Problem: which of 9 crystals that contain tin has a band gap of 0.89 eV within 0.10 eV? The band gap is calculated one candidate at a time with HSE06@PBE in GPAW. Structures: relaxed with r2SCAN+rVV10 prior to these calculations.

Known mean atomic mass of the candidates:

```
candidate   structure  mean atomic mass (u)
GeSnPb2F8        P4mm                    63
PbSnS2           Amm2                    98
Ba2GeSnF8        P4mm                    51
SnPbTe2          Amm2                   145
GeSn3Se4           Pm                    93
Ge2Sn2Se3S         Pm                    81
CdSnO2         Pmn2_1                    66
GeSnO2         P4/nmm                    56
Sn2SeS         Pmc2_1                    87
```

Among crystals that contain tin, a higher mean atomic mass has in earlier results mostly gone with a smaller band gap. The choice of candidates follows this rule.

1. CdSnO2 is calculated first. Its band gap is 1.39 eV.
2. The value is above the target, which calls for a higher mean atomic mass. Ge2Sn2Se3S, at 81 u, gives 1.23 eV.
3. The result exceeds the target. The next candidate has a higher mean atomic mass: Sn2SeS (87 u), giving 0.85 eV.

With 0.85 eV, Sn2SeS meets the target of 0.89 eV after three runs.